Here we want to know what biaxial strain in the (0001) plane brings the strain normal to the plane of LaAl2BiO6 (R32) to 0.60 %, within a tolerance of 0.10 %. Each step is a calculation with CHGNet 0.3.0+D3(BJ) using the chgnet package. Before you choose, check which settings are available. The calculations exist only for -1.5, -0.75, +0.75 and +1.5 %.

Starting at +0.75 %, the result is −0.57 %. So far the value is too low. Since a crystal that is stretched in a plane usually gets thinner across it, the next setting should lie on the side this points to, so we try −0.75 %. It gives 0.59 %. We are now within the tolerance, which ends the search after two runs.